# Which share of Cl replaced by Br gives ZrHfCl8 (P2) the formation energy we want

For ZrHfCl8 (P2), I searched for the share of Cl replaced by Br that gives a formation energy of -1.830 eV/atom, within 0.010 eV/atom. The runs used PBE+D3(BJ) in GPAW. The runs are limited to 0, 25, 50, 75 and 100 %.

The first run, at 75 %, gives -1.725 eV/atom. That is too high. One run doesn't show which way to go, so I made a second one at 100 %. It gives -1.651 eV/atom. Drawing a straight line through the last two points puts the target near 40 %. The nearest setting I can use is 50 %. It gives -1.802 eV/atom. The last step helped, but not enough. 25 %, further along, gives -1.877 eV/atom. So there is no setting that works. -1.830 eV/atom lies between what 25 % and 50 % give, and they are adjacent. Both results are outside the tolerance. Of the two, 50 % is closer at -1.802 eV/atom. A straight-line estimate gives about 41 % for the target.

This table gives each run in the order I made it.

```
share replaced (%),formation energy (eV/atom)
75,-1.725
100,-1.651
50,-1.802
25,-1.877
```